Calculations with LDA in Quantum ESPRESSO are used to find, among 10 films that contain cadmium, a crystal whose electron affinity equals 4.60 eV to within 0.06 eV. Only one candidate is calculated at a time.

The band gap of each candidate, known from earlier calculations, is listed in the following table.

| candidate | crystal structure | film | band gap (eV) |
|---|---|---|---|
| CdO(10-10) | – | 12 Å, Cd at the surface | 0.16 |
| Cd5Te4S(11-20) | R3m | 4.5 Å | 1.91 |
| ZnCd2Hg3Te6(010) | Cm | 20.2 Å | 0.51 |
| Zn2CdSe3(11-20) | P3m1 | 8.1 Å | 1.61 |
| MgCd3O4(110) | – | 14 Å, Mg at the surface | 0.36 |
| Mg2CdHg2Te3S2(010) | Cm | 4.4 Å | 2.00 |
| Zn4CdSe5(100) | I-4m2 | 8.0 Å | 1.58 |
| CdSb(010) | Pbca | 4.1 Å | 0.87 |
| CdTe(110) | zinc blende | 4.5 Å | 1.89 |
| ZnCdO2(11-20) | R3m | 5.0 Å | 1.02 |

Earlier results for films that contain cadmium show that those with a larger band gap mostly have a smaller electron affinity. This was used to guide the choice of candidates. Starting with Zn4CdSe5(100), a value of 4.18 eV is obtained. With the result below the target, CdSb(010) is selected next for its smaller band gap of 0.87 eV. This yields 3.83 eV. Against the expected tendency, CdSb(010) gives a value further from the target, so the band gap cannot be the sole criterion. Further calculations are performed. A crystal with a smaller band gap is required because the result lies below the target. CdO(10-10), with a band gap of 0.16 eV, is calculated next and gives 5.73 eV. The straight line through the latest two results reaches the target near a band gap of 0.58 eV. ZnCd2Hg3Te6(010), whose band gap of 0.51 eV is the closest of the remaining candidates, is calculated next and gives 4.58 eV. As this value lies within the tolerance of the target, the search among the crystals was concluded with this candidate.